Our aim was to identify, among 11 crystals of space group R-3m, a crystal with a minimum direct gap of 0.6 eV to within 0.1 eV. Each candidate's minimum direct gap was calculated in turn with LDA in SIESTA 5.4.2.

For each of the candidates, the mean nearest-neighbour distance is available from previous calculations, as shown below.

```
candidate,mean nearest-neighbour distance (Å)
LiCu3O2,1.7819
K4ZnP2,2.7693
KInO2,2.2479
AlSiSe,2.4055
Y3InN4,2.3808
AuIrSe2,2.4489
CdPb3S4,2.8476
MgHfN2,2.1977
YGaN2,2.2362
SrPbSe2,3.0589
Pb4Te3Se,3.1471
```

Earlier results for crystals of space group R-3m show that those with a larger mean nearest-neighbour distance mostly have a smaller minimum direct gap, and this was used to guide the choice of candidates.

We began with YGaN2 and obtained a minimum direct gap of 2.1 eV.

This is too high, so we turned next to a crystal with a larger mean nearest-neighbour distance, namely Pb4Te3Se, whose mean nearest-neighbour distance is 3.1471 Å. It gave 0.6 eV.

That matches the target of 0.6 eV, and the search was complete.